Which of 11 crystals of three elements has a minimum direct gap of 3.2 eV, within 0.1 eV? To find out, the minimum direct gap was calculated for one candidate after another with HSE06 in VASP. The crystal structures had already been relaxed with PBE before these calculations were done. The mean atomic mass was already available for all the candidates and is listed below.

<table>
<tr><th>candidate</th><th>structure</th><th>mean atomic mass (u)</th></tr>
<tr><td>CdHg2Te3</td><td>P3m1</td><td>149.4</td></tr>
<tr><td>Cs2PtI6</td><td>Fm-3m</td><td>135.8</td></tr>
<tr><td>CsAlH4</td><td>I-4m2</td><td>27.3</td></tr>
<tr><td>InAu7O4</td><td>C2/m</td><td>129.8</td></tr>
<tr><td>HfSO</td><td>P2_13</td><td>75.5</td></tr>
<tr><td>Al3InN4</td><td>P-43m</td><td>31.5</td></tr>
<tr><td>Y2Hf2O7</td><td>Fd-3m</td><td>58.8</td></tr>
<tr><td>VTl3Se4</td><td>I-43m</td><td>122.5</td></tr>
<tr><td>CuScO2</td><td>P3m1</td><td>35.1</td></tr>
<tr><td>Sc3InN4</td><td>Cmmm</td><td>38.2</td></tr>
<tr><td>K3GaSe3</td><td>P2_1/c</td><td>60.6</td></tr>
</table>

Previous results indicate that, for crystals of three elements, those with a higher mean atomic mass tend to have a smaller minimum direct gap. I used this to select the candidates.

First, Sc3InN4 was calculated, and the result is 1.9 eV. The result falls short of the target, so CsAlH4 was chosen for its lower mean atomic mass (27.3 u). It gives 5.6 eV. The last two results give a linear estimate of about 34.4 u for the mean atomic mass. Among those left, CuScO2 comes nearest at 35.1 u, and its result is 3.2 eV. This lies close enough to the target of 3.2 eV, so the search ended with this crystal after three runs.